We want to find the biaxial strain in the (001) plane at which VMn (CsCl type) has a volume per atom of 11.381 Å³, within 0.030 Å³. The runs are done with PBE, using SIESTA. It is worth stating the constraint explicitly: the only settings available for runs are -3, -2, -1 and 0 %.

The first calculation is done at −2 %. It gives 11.546 Å³. The value so far is too high. Since stretching a crystal usually gives it more volume, the next setting should lie on the side this indicates, and so we take −3 %, which gives 11.389 Å³. That meets the tolerance, and we can stop after two runs.